This search goes through 9 crystals that contain fluorine looking for a band gap of 6.90 eV, within 0.30 eV. We run AM05 in VASP on one candidate at a time. All geometries come from an earlier relaxation with r2SCAN.

For guidance we have the mean atomic mass of all candidates, as follows:

| candidate | mean atomic mass (u) |
|---|---|
| RbKCa2F6 (Fm-3m) | 32 |
| CaF2 (fluorite) | 26 |
| K2TiF6 (P-3m1) | 27 |
| CsRbAg2F6 (I422) | 55 |
| Ba2CuO2F (R-3m) | 65 |
| LuYCl2F4 (I4/mmm) | 51 |
| Rb2KAsF6 (Fm-3m) | 40 |
| CuF (I4/mmm) | 41 |
| CuF (zinc blende) | 41 |

Earlier results for crystals that contain fluorine show that those with a higher mean atomic mass mostly have a smaller band gap. We use this to guide the choice.

We began with CuF (zinc blende), whose band gap comes out at 0.00 eV. That is too low, so we moved to a crystal with a lower mean atomic mass: CaF2 (fluorite), at 26 u. It gives 7.40 eV. Drawing a straight line through the two latest results, the target should sit at a mean atomic mass of roughly 27 u. Among those left, K2TiF6 is nearest at 27 u. Its result is 4.94 eV. Here is where things stand: no remaining candidate has a mean atomic mass between 26 u and 27 u, which is the window the results and the search rule point to. The nearest value we found was 7.40 eV, for CaF2 (fluorite). That closes the search.